On the dependence of the mean nearest-neighbour distance of ZnHgSe2 (P3m1) on biaxial strain in the (0001) plane

This section determines the biaxial strain in the (0001) plane at which ZnHgSe2 (P3m1) attains a mean nearest-neighbour distance of 2.5179 Å, within 0.0005 Å, using PBEsol calculations carried out in VASP 6.6.1. Calculations are available at -0.5, 0, +0.5 and +1 % and at no other settings.

We begin at 0 %, where the calculation yields 2.5109 Å. So far the result is too low. It is known that stretching a crystal usually moves its atoms apart, and this points the search toward +0.5 %. The value there is 2.5144 Å. Fitting a straight line to the last two runs gives an estimate of about +1.00 % for the target. With +1 % as the nearest available setting, the result is 2.5178 Å. That is close enough to the target of 2.5179 Å, so no further run is needed.